For 15 crystals that contain zinc, the question is which one has a minimum direct gap of 1.704 eV, give or take 0.100 eV. The minimum direct gap of each candidate is calculated in turn with PBEsol in Quantum ESPRESSO 7.5. Listed below is the formation energy of the candidates, as found in earlier calculations.

| candidate | structure | formation energy (eV/atom) |
|---|---|---|
| CsZnAs3O6 | R3 | -1.30 |
| ZnCdSi2O6 | R3 | -2.17 |
| ZnCd2HgS4 | P-4m2 | -0.55 |
| Zn3Te2S | P3m1 | -0.47 |
| Zn3Cd2Se5 | R3m | -0.60 |
| Zn8SeS7 | P3m1 | -0.80 |
| Mg3Zn2CdTe6 | P3m1 | -0.58 |
| ZnO | wurtzite | -1.47 |
| Li2ZnO2 | P-3m1 | -1.68 |
| Zn2AlCuS4 | I-42m | -0.83 |
| ZnSiO3 | Pnma | -2.16 |
| Rb2CaZnF6 | P4/mmm | -3.00 |
| Zn3SeS2 | I-4m2 | -0.76 |
| ZnSiAsP | Cc | -0.24 |
| Mg3ZnO4 | P-43m | -2.35 |

The choice of candidates follows a pattern seen in earlier results for crystals that contain zinc: a higher formation energy mostly comes with a smaller minimum direct gap.

A first calculation for Rb2CaZnF6 yields a minimum direct gap of 5.785 eV.

Since the value is above the target, a candidate with a higher formation energy is chosen: Zn8SeS7, at -0.80 eV/atom. Its result is 1.562 eV.

By a linear estimate from the last two results, the target corresponds to a formation energy of about -0.87 eV/atom. Among those left, Zn2AlCuS4 is nearest with -0.83 eV/atom. It gives 1.670 eV.

This is the crystal that was looked for, so the search ends here.